Finding the strain along [0001] under uniaxial stress that gives Sc2InN3 (P-3m1) a chosen minimum direct gap

The question is this. At what strain along [0001] under uniaxial stress does the minimum direct gap of Sc2InN3 (P-3m1) reach 3.474 eV, within 0.010 eV? We answer it with HSE06 calculations in VASP 6.6.1. The geometries come from an earlier relaxation with r2SCAN. Runs are only possible at -2, -1, 0, +1 and +2 %.

To begin, we take −1 %. This yields 3.385 eV.
The result lies below the target, and one run gives no direction. So we also run at −2 %, which gives 3.468 eV.
The result falls within the tolerance. No further runs are needed.